Task: find which of 15 crystals of three elements has a phonon-limited resistivity at 300 K of 10.80 μΩ cm within 2.00 μΩ cm, calculating the phonon-limited resistivity at 300 K with r2SCAN in the unnamed code for one candidate at a time. The table lists the Drude plasma energy of every candidate, as known from earlier calculations.

| candidate | Drude plasma energy (eV) |
|---|---|
| ZrRu2Si2 (I4/mmm) | 5.15 |
| Hf2TaC3 (I4/mmm) | 5.71 |
| ZrTaN (P4/nmm) | 5.29 |
| In3Ni2Cu (Cmmm) | 5.58 |
| PtRhSi (half-Heusler) | 7.17 |
| Sc3InB (Pm-3m) | 2.80 |
| Ta2WMo3 (P4/mmm) | 7.04 |
| TiMoN (Imma) | 3.89 |
| NbWMo2 (Heusler) | 7.59 |
| AlCuAg (half-Heusler) | 9.32 |
| Cu4AgSn (F-43m) | 6.78 |
| TiTaCu (P4/nmm) | 5.22 |
| ZrTaSi (Fmmm) | 4.02 |
| Sc2AlSi2 (Immm) | 4.32 |
| Ti2CuMo (P4/mmm) | 4.80 |

For crystals of three elements, earlier results link a higher Drude plasma energy mostly to a lower phonon-limited resistivity at 300 K. The next candidate is picked accordingly.

1. For Ti2CuMo, tried first, the phonon-limited resistivity at 300 K comes out at 31.67 μΩ cm.
2. Too high. Next is Cu4AgSn, whose Drude plasma energy is higher (6.78 eV). Result: 12.02 μΩ cm.

This matches 10.80 μΩ cm within the tolerance, so this crystal is the one looked for.